# Searching among crystals of space group Pc that contain oxygen for a chosen formation energy

The aim is to find which of 8 crystals of space group Pc that contain oxygen has a formation energy of −3.574 eV/atom, within 0.040 eV/atom. The formation energy is calculated for one candidate at a time, with LDA in VASP 6.6.1. The table below lists the mean nearest-neighbour distance for each candidate. The values come from earlier calculations.

```
candidate	mean nearest-neighbour distance (Å)
ZrTiO4	1.901
SnSiO4	1.732
HfGeO4	1.856
SrCaZnWO6	2.021
HfTiO4	1.900
ScTaO4	1.989
TaAlO4	1.857
ZrHfO4	2.062
```

The choice of candidates rests on earlier results for crystals of space group Pc that contain oxygen. In these, the formation energy is mostly lower where the mean nearest-neighbour distance is larger.

Beginning with ZrHfO4, the calculated formation energy is −3.942 eV/atom. A result that is too low calls for a smaller mean nearest-neighbour distance. The candidate ScTaO4 has 1.989 Å. It yields −3.600 eV/atom. This value is within the tolerance. The search thus ends after two runs with this crystal.